The question here is at which share of V replaced by Cr the mean nearest-neighbour distance of V (bcc) reaches 2.4342 Å, within 0.0070 Å. I answered it with r2SCAN+rVV10 calculations in VASP. Only a fixed set of settings could be run, namely 0, 25, 50, 75 and 100 %.

My first calculation was made at 50 % and gave 2.5015 Å.

The result lay above the target, and with only one run the direction was unclear. A run at 75 % gave 2.4683 Å.

Since the value moved toward the target but fell short, I went further, to 100 %, and obtained 2.4373 Å.

With this value inside the tolerance, I ended the search, having made three runs.